Consider Zr2Se3S (single layer). Calculations with PBEsol in GPAW are used to find the biaxial strain in its plane at which its band gap equals 0.72 eV, to within 0.04 eV. In this exercise the calculations can be carried out only at the settings -3, -1.5, 0, +1.5 and +3 %, so the answer must be chosen from among these values.

At −3 %, the starting point, the result is 0.00 eV. With the first setting taken from one end of the range, the value it gives is too low, and so the search can only continue in one direction. Moving on to 0 %, we obtain 0.36 eV. From a linear estimate through the last two runs, the target should lie near +3.0 %. The closest setting on offer is +3 %, which gives 0.72 eV. That is close enough to 0.72 eV to meet the tolerance, and the search is therefore finished.